Search over pressure for a specified minimum optical phonon frequency of SiGe (Pmma)

The aim is to establish, by PBEsol calculations in GPAW, the pressure at which the minimum optical phonon frequency of SiGe (Pmma) equals 88.8 cm⁻¹ to within 0.8 cm⁻¹. Only the settings 0, 1.5, 3 and 6 GPa are available for calculation.

The first run, at 0 GPa, gives 92.4 cm⁻¹. Because the first setting was at the edge of the range and its value was too high, the remaining settings all lie in one direction. 3 GPa follows and returns 85.1 cm⁻¹. The last two runs, joined by a straight line, point to about 1.5 GPa. The run at 1.5 GPa, the nearest available, gives 89.0 cm⁻¹. That lies within tolerance, and no further runs are needed.